The target is a strain normal to the plane of -1.24 % for CaCO3 (Pnma), with a tolerance of 0.20 %. The setting varied is the biaxial strain in the (001) plane. Each run uses PET-OMat-S in UPET. Calculations are available only at -1.6, -0.8, +0.8 and +1.6 %.

The first run is at -0.8 %. It gives 1.14 %. A result that is too high calls for a change of setting. The change is chosen because a crystal that is stretched in a plane usually gets thinner across it. +0.8 % is taken next. It yields -1.16 %. This value is close enough to the target. The search is complete.